The question is at which pressure the density of SrZrAl2O6 (P4/mmm) comes to 5.51 g/cm³ to within 0.01 g/cm³. It is answered by calculations with MACE-MPA-0 in MACE. The protocol allows calculations at 0, 2, 4, 6 and 8 GPa and at no intermediate or further settings.

First setting: 0 GPa. Result: 5.29 g/cm³. At this stage the result is too low, and pressure raises the density. Setting 4 GPa is therefore run next. It gives 5.40 g/cm³.

The last two runs, joined by a straight line, place the target at about 8.0 GPa. At 8 GPa, the nearest setting available, the result is 5.51 g/cm³. This meets the target of 5.51 g/cm³ within the tolerance, and the search stops here.